The surface energy of 15 films with (10-11) faces is calculated one candidate at a time, with PBE in VASP 6.6.1, until one comes within 0.05 J/m² of 0.24 J/m².

For each candidate, the mean nearest-neighbour distance has been determined in earlier calculations:

\begin{tabular}{lrrr}
\hline
candidate & crystal structure & film & mean nearest-neighbour distance (Å) \\
\hline
K3P(10-11) & P6\_3/mmc & 8.9 Å & 3.33 \\
Lu2O3(10-11) & P-3m1 & 10.9 Å & 2.10 \\
Sn4P3(10-11) & R-3m & 10.4 Å & 2.66 \\
Pt3Te4(10-11) & R-3m & 6.9 Å & 2.62 \\
Hf2P2S(10-11) & P-3m1 & 6.2 Å & 2.46 \\
AlGaO3(10-11) & R-3 & 4.1 Å & 1.85 \\
Al4C3(10-11) & R-3m & 14.4 Å & 1.97 \\
Ni3S2(10-11) & R32 & 12.2 Å & 2.23 \\
Al4Co(10-11) & R-3m & 7.3 Å & 2.51 \\
BaCd2P2(10-11) & P-3m1 & 3.4 Å & 2.72 \\
LaAl2Pb2(10-11) & P-3m1 & 3.6 Å & 2.96 \\
In2O3(10-11) & R-3c & 4.6 Å & 2.09 \\
AgAu4(10-11) & R-3m & 10.1 Å & 2.85 \\
BaMg2Sb2(10-11) & P-3m1 & 11.2 Å & 2.95 \\
Rb2O(10-11) & R-3m & 18.2 Å & 2.74 \\
\hline
\end{tabular}

For films with (10-11) faces, a larger mean nearest-neighbour distance has in earlier results usually been accompanied by a lower surface energy. The next candidate was selected accordingly.

The first calculation, for In2O3(10-11), yields a surface energy of 1.03 J/m².

Since the result is too high, AgAu4(10-11) is chosen next for its larger mean nearest-neighbour distance of 2.85 Å. Its calculated value is 0.84 J/m².

The result lies above the target, so K3P(10-11), whose mean nearest-neighbour distance is larger at 3.33 Å, is calculated next. It yields 0.23 J/m².

As the result lies within the tolerance, the search ended with this crystal.